Task: find the pressure at which the mean nearest-neighbour distance of CaZn2Sb2 (P-3m1) reaches 2.7647 Å, within 0.0040 Å. Calculations with PBE in VASP 6.6.1. Runs are available only at 0, 2, 4 and 6 GPa.

Initial setting 0 GPa, result 2.8227 Å. 2 GPa was chosen next because pressure usually brings the atoms closer together and the value so far is too high. It gives 2.7895 Å.

A line through the last two results gives about 3.5 GPa. Nearest setting is 4 GPa, result 2.7620 Å. That meets the tolerance. No further runs needed.